Let's find which biaxial strain in the (001) plane brings the band gap of La3Ti2N3O4 (I-4m2) to 1.111 eV, within 0.010 eV. The calculations use PBE in SIESTA. We can only run the calculation at a fixed set of settings, namely -4.5, -3, -1.5 and 0 %.

We start at 0 % and get 1.038 eV. So the opening run was at the edge of the range, and it gave too low a value. There is no room to go further out, which means every remaining candidate is on one side. We take −3 % next and get 1.195 eV. If we draw a straight line through the last two runs, it reaches the target at about −1.4 %. The nearest setting we can use is −1.5 %, and that gives 1.105 eV. That meets the target of 1.111 eV within the tolerance. The search took three runs in total.